# Candidate search for a specified minimum direct gap among crystals that contain tellurium

Among 11 crystals that contain tellurium, a crystal with a minimum direct gap of 1.8 eV, within 0.1 eV, was sought. Candidates were calculated one after another using r2SCAN in GPAW. Before these calculations, the structures had been relaxed with PBEsol. The candidates and their known mean atomic mass were as follows.

| candidate | mean atomic mass (u) |
|---|---|
| MgHgTeSe (P3m1) | 107.9 |
| KFeTe2 (C2/c) | 87.5 |
| Li2GePbTe4 (I-4) | 100.5 |
| NaSbTe2 (R-3m) | 100.0 |
| Na2Te3 (Cmce) | 85.8 |
| Cd4TeSeS2 (P3m1) | 90.0 |
| Mg6Te5Se (Cm) | 71.9 |
| NaY3TeSeS3 (P-6) | 65.8 |
| ZnHgTeSe (P3m1) | 118.1 |
| Zn3TeSeS (P3m1) | 72.5 |
| TeO3 (R-3c) | 43.9 |

Among crystals that contain tellurium, a higher mean atomic mass had mostly gone with a smaller minimum direct gap in earlier results, and the choice was guided by this.

Starting with ZnHgTeSe, the result was 0.3 eV. The value was too low. The search moved to a lower mean atomic mass with Zn3TeSeS (72.5 u), which gave 0.9 eV. Being too low, the value called for a crystal with a lower mean atomic mass. TeO3, at 43.9 u, was chosen and gave 1.8 eV. This crystal met the tolerance, and the search ended with it. In total, three runs were made.